# Crystals of space group Pnma that contain sulfur: search by band gap

This search goes through 8 crystals of space group Pnma that contain sulfur until one reaches a band gap of 1.316 eV within 0.050 eV. Calculations use r2SCAN+rVV10 in VASP, one candidate at a time. Structure relaxation was done earlier, with PBE+D3(BJ). The mean atomic mass is available for each candidate beforehand:

| candidate | mean atomic mass (u) |
|---|---|
| CuSbS2 | 62.36 |
| BiSBr | 106.98 |
| Sb2S3 | 67.94 |
| BiSCl | 92.16 |
| AsSI | 77.96 |
| SbSI | 93.57 |
| CuPS2 | 39.66 |
| BiSI | 122.65 |

Among crystals of space group Pnma that contain sulfur, a higher mean atomic mass has mostly gone with a larger band gap in earlier results. The search uses this to pick candidates. The first candidate is CuPS2, with a band gap of 0.441 eV. The result is below the target. We move to a higher mean atomic mass and try AsSI (77.96 u), which gives 1.464 eV. A straight line through the two latest results suggests a mean atomic mass of about 72.42 u. The next run is for Sb2S3, at 67.94 u, and gives 1.315 eV. The search therefore ends here, with this crystal as the one sought.